# Finding the right Young's modulus among crystals of space group C2/m that contain nitrogen

Looking for a Young's modulus of 356.90 GPa within 5.00 GPa among 10 crystals of space group C2/m that contain nitrogen, calculating one candidate at a time with PET-MAD-S 1.6+D3(BJ) in UPET. Each candidate's mean nearest-neighbour distance is known from previous calculations and listed below.

| candidate | mean nearest-neighbour distance (Å) |
|---|---|
| YSc5N6 | 2.2310 |
| Y2Sc5N7 | 2.2306 |
| Sr2TaInN4 | 2.2685 |
| Y2Sc2InN5 | 2.2674 |
| Sr2InSbN4 | 2.3093 |
| Sc4GaN5 | 2.1900 |
| Sr2NbInN4 | 2.2761 |
| Sc5In2N7 | 2.2252 |
| Y6ScAlN8 | 2.3436 |
| Y6AlGaN8 | 2.3163 |

For crystals of space group C2/m that contain nitrogen, past results show mean nearest-neighbour distance and Young's modulus mostly moving in opposite directions: a larger mean nearest-neighbour distance, a lower Young's modulus. That steers the search. Sr2NbInN4 goes first and gives 232.39 GPa. Below target. Next is Sc5In2N7, with a smaller mean nearest-neighbour distance (2.2252 Å). Result: 333.49 GPa. Too low, so we chose Sc4GaN5, with a smaller mean nearest-neighbour distance of 2.1900 Å. It gives 360.15 GPa. That matches 356.90 GPa within the tolerance, so this is our crystal.